**Which of the crystals of space group P6_3/mmc has the maximum zone-centre phonon frequency without LO shift we want**

I looked for a crystal with a maximum zone-centre phonon frequency without LO shift of 608 cm⁻¹, within 20 cm⁻¹, among 10 crystals of space group P6_3/mmc, working through them one at a time with PBEsol in VASP. Each candidate's mean nearest-neighbour distance was already available from earlier calculations, and the table below lists them.

| candidate | mean nearest-neighbour distance (Å) |
|---|---|
| K2S | 3.175 |
| Zr2RuB | 2.475 |
| Al5C3N | 1.955 |
| YGaO3 | 1.987 |
| Ti2RuC | 2.237 |
| GaHgO2 | 2.088 |
| GaInO3 | 1.992 |
| Cs2S | 3.483 |
| BaLiAs | 2.908 |
| Rb2S | 3.324 |

In earlier results for crystals of space group P6_3/mmc, the ones with a larger mean nearest-neighbour distance mostly have a lower maximum zone-centre phonon frequency without LO shift, so I picked candidates with that in mind.

The first candidate was Cs2S, with a maximum zone-centre phonon frequency without LO shift of 154 cm⁻¹. The value fell short, so I went on to Ti2RuC, whose mean nearest-neighbour distance of 2.237 Å is smaller. It came out at 617 cm⁻¹. That matches 608 cm⁻¹, so this crystal is the one the search was after.